This search looks for a band gap of 1.34 eV, within 0.10 eV, among 11 crystals of space group Amm2. Each candidate is calculated in turn with TPSS in VASP 6.6.1. Before computing these properties, we relaxed each structure with PBEsol.

We list the candidates together with their known mean atomic masses.

\begin{tabular}{lr}
\hline
candidate & mean atomic mass (u) \\
\hline
Ba2ZrTiO6 & 50.97 \\
Ge3Pb4C & 132.34 \\
CoNi2Pd3 & 82.60 \\
Y3BiS2O4 & 60.38 \\
GeSnSbCl & 87.14 \\
Sr2ZrTiO6 & 41.03 \\
MgZn2CdO4 & 41.43 \\
ZrHf2NbO8 & 55.76 \\
ZrHf2TiO8 & 52.01 \\
Ca2ZrTiO6 & 31.52 \\
CaZr2PbO6 & 52.57 \\
\hline
\end{tabular}

In earlier results for crystals of space group Amm2, a higher mean atomic mass usually accompanies a smaller band gap. Candidates are chosen with this in mind.

We compute ZrHf2NbO8 first and obtain 0.00 eV.

The value lies below the target, so we move to a lower mean atomic mass. Ca2ZrTiO6 has 31.52 u and gives 3.12 eV.

By a linear estimate, the target corresponds to a mean atomic mass of about 45.35 u. MgZn2CdO4, at 41.43 u, is the nearest remaining choice. It yields 0.79 eV.

Fitting a straight line to the last two results gives a mean atomic mass of about 39.09 u. Of the candidates left, Sr2ZrTiO6 lies closest with 41.03 u. The calculation returns 2.88 eV.

The search ends without a match. The results so far and the search rule place the wanted crystal at a mean atomic mass between 41.03 u and 41.43 u. No untried candidate has a mean atomic mass in that range. The closest result was that of MgZn2CdO4, at 0.79 eV.